Screening crystals that contain tungsten by minimum direct gap

Among 9 crystals that contain tungsten, we look for one with a minimum direct gap of 2.061 eV within 0.090 eV. HSE06 calculations in VASP handle one candidate after the other. Before these calculations, we relax all crystal structures with r2SCAN+rVV10.

Each candidate comes with a known mean atomic mass, listed below.

```json
[
  {"candidate": "WSe2", "structure": "P6_3/mmc", "mean atomic mass (u)": 113.9},
  {"candidate": "W2TeSe3", "structure": "P3m1", "mean atomic mass (u)": 122.0},
  {"candidate": "WS2", "structure": "P6_3/mmc", "mean atomic mass (u)": 82.7},
  {"candidate": "WS2", "structure": "R3m", "mean atomic mass (u)": 82.7},
  {"candidate": "WMoO6", "structure": "Pm", "mean atomic mass (u)": 47.0},
  {"candidate": "WMo3Te6S2", "structure": "Imm2", "mean atomic mass (u)": 108.5},
  {"candidate": "ZnWO4", "structure": "I4_1/a", "mean atomic mass (u)": 52.2},
  {"candidate": "WMoTeSe3", "structure": "P-3m1", "mean atomic mass (u)": 107.4},
  {"candidate": "W4TeS7", "structure": "R3m", "mean atomic mass (u)": 90.6}
]
```

The search draws on a trend from earlier results: crystals that contain tungsten with a higher mean atomic mass mostly have a smaller minimum direct gap.

The search begins with W2TeSe3, which gives 1.433 eV. The result falls short of the target. We pick WMoTeSe3, with a lower mean atomic mass of 107.4 u, and obtain 1.467 eV. That is too low, so the next candidate has a lower mean atomic mass: W4TeS7, at 90.6 u. It gives 2.123 eV. With this result inside the tolerance, the search is complete.